**Locating the biaxial strain in the (0001) plane at which Zr2Hf3Se7S3 (P3m1) reaches the wanted mean nearest-neighbour distance**

Task for Zr2Hf3Se7S3 (P3m1): tune the biaxial strain in the (0001) plane until the mean nearest-neighbour distance hits 2.628 Å, within 0.001 Å. All runs use r2SCAN+D3(BJ) in the unnamed code. We can run the calculations only at -1.5, -0.75, 0, +0.75 and +1.5 %.

Starting point +0.75 %. Result: 2.640 Å.

The current value is too high. Because stretching a crystal usually moves its atoms apart, the search continues with -0.75 % and gets 2.628 Å.

That is within the tolerance. The search takes two runs in total.